The pressure at which the lattice parameter b of Sc2TaVAl2As2 (Pm) attains 3.6418 Å, to within 0.0020 Å, is to be determined. For this purpose, calculations are carried out with MACE-MPA-0 using MACE 0.3.16. The settings open to calculation are restricted to 0, 1.5, 3 and 6 GPa.

The search is begun at 0 GPa, where 3.6844 Å is obtained. Because the current result is too high and pressure usually shortens the lattice parameters, the search proceeds to 3 GPa. The value found there is 3.6611 Å. A straight line drawn through the last two points meets the target at about 5.5 GPa. The next run is carried out at the nearest available setting, 6 GPa, with the result 3.6417 Å. Since this falls within the tolerance, the search is complete, three runs having been made.

For reference, the runs are summarised below in the sequence in which they were made.

```
pressure (GPa)	b (Å)
0	3.6844
3	3.6611
6	3.6417
```